The biaxial strain in the (0001) plane at which the minimum direct gap of RbAu3Se2 (P-3m1) reaches 3.493 eV, within 0.040 eV, was determined from GLLB-SC calculations performed with GPAW 26.7.0. All calculations were performed on geometries previously relaxed with PBEsol. No runs are possible at settings other than 0, +1.2, +2.4 and +3.6 %.

The search was started at 0 %, where 3.023 eV was found. The first run was performed at an end of the range of settings and fell short of the target. The remaining candidates therefore lay on one side only, and the calculation was repeated with +1.2 %, giving 3.207 eV. The target is reached at about +3.1 % according to a straight line through the last two results. At +3.6 %, the closest available setting, 3.602 eV was found. A linear estimate based on the last two results places the target near +2.9 %. The closest available setting is +2.4 %, at which 3.402 eV was obtained. The search ends without a suitable setting. The target of 3.493 eV lies between the results for the neighbouring settings +2.4 % and +3.6 %, but neither of them is within the tolerance. The closest result, 3.402 eV, is obtained with +2.4 %. Linear interpolation between the two results places the target at approximately +2.9 %.